# The pressure at which Ti2CuW3 (C2) reaches the wanted lattice parameter b

The question was at which pressure the lattice parameter b of Ti2CuW3 (C2) reaches 7.9382 Å, to within 0.0060 Å. I've tried to answer it with LDA calculations in SIESTA. The set-up only allows runs at 0, 3, 6 and 12 GPa, so I can't check any intermediate values.

I started at 0 GPa, which gave 7.9638 Å. So far the value had come out too high. As pressure usually shortens the lattice parameters, the sensible next step was 6 GPa, and that run gave 7.9026 Å.

A straight line through the last two runs reaches the target at about 2.5 GPa. The nearest available setting is 3 GPa, which gave 7.9354 Å. That falls within the tolerance, so no further runs were needed.

I've listed every run below in the order it was carried out.

```
pressure (GPa)	b (Å)
0	7.9638
6	7.9026
3	7.9354
```